# Searching cadmium-doped crystals for a chosen maximum gap near the Fermi level

In this example we search 11 cadmium-doped crystals for one with a maximum gap near the Fermi level of 1.155 eV, within 0.100 eV. Each candidate's maximum gap near the Fermi level is calculated in turn with r2SCAN+rVV10 in the unnamed code.

The table below lists the change in volume per atom of each candidate, taken from earlier calculations.

```
candidate,crystal structure,defect,change in volume (%)
LaYAl2O6,R32,"Cd-doped, cell of 40 atoms",4.19
Y2ZnNiO6,R-3,"Cd-doped, cell of 40 atoms",3.63
LiTaO3,R3c,"Cd-doped, cell of 40 atoms",1.28
AlIn3P4,P-42m,"Cd-doped, −2.4% biaxial strain in the (001) plane, cell of 32 atoms",0.97
ZnO,rock salt,"Cd-doped, cell of 32 atoms",2.25
GeBi2Te4,R-3m,"Cd-doped, cell of 28 atoms",-2.41
Si2N2O,Cmc2_1,"Cd-doped, cell of 40 atoms",2.27
InAlN2,P3m1,"Cd-doped, +1.5% biaxial strain in the (0001) plane, cell of 36 atoms",0.52
AlGa5N6,P3m1,"Cd-doped, cell of 48 atoms",1.45
Cs2YAgF6,Fm-3m,"Cd-doped, cell of 40 atoms",1.41
AgGaS2,I-42d,"Cd-doped, cell of 32 atoms",1.47
```

For cadmium-doped crystals, earlier results suggest that the maximum gap near the Fermi level is mostly larger where the change in volume per atom is larger. This is our guide in choosing the next candidate.

We begin with Cd-doped LaYAl2O6, which gives a maximum gap near the Fermi level of 4.831 eV. Since the value is too high, we look for a smaller change in volume per atom. Cd-doped InAlN2 has 0.52 %, and its result is 1.164 eV. This lies within the tolerance, so we have found our crystal after two runs.